Among 14 crystals that contain nitrogen, which has a band gap of 3.062 eV, within 0.100 eV? We calculate the band gap for one candidate after another with RPBE in GPAW 26.7.0. Structural relaxation was carried out separately, with PBE, prior to these calculations. The table lists the known mean atomic mass of every candidate.

```
candidate	structure	mean atomic mass (u)
Ga2PN	P3m1	46
Al3Ga2In3N8	P3m1	42
Ga3BSb4N8	Pm	51
LaFeNO	P4/nmm	56
Sc2InN3	P-3m1	41
Si4GeSnN8	Pm	30
Al5GaN6	P3m1	24
Al2GaN3	Pm	28
Al3Ga2InN6	Cm	35
Zr3Hf2NbC3N3	P31m	67
Ga5In3N8	P3m1	50
AlGa5N6	P31m	38
TaN	WC type	97
Sn3N4	P31c	59
```

In earlier results for crystals that contain nitrogen, crystals with a higher mean atomic mass mostly have a smaller band gap. This rule, which applies to crystals that contain nitrogen, directs the search. We begin with Ga5In3N8 and obtain 0.270 eV. This is too low, so a crystal with a lower mean atomic mass is tried next: Al5GaN6, whose mean atomic mass is 24 u. It gives 3.415 eV. The line through the two most recent results reaches the target near a mean atomic mass of 27 u. We take Al2GaN3 (28 u) and obtain 3.072 eV. The search therefore ends with this crystal.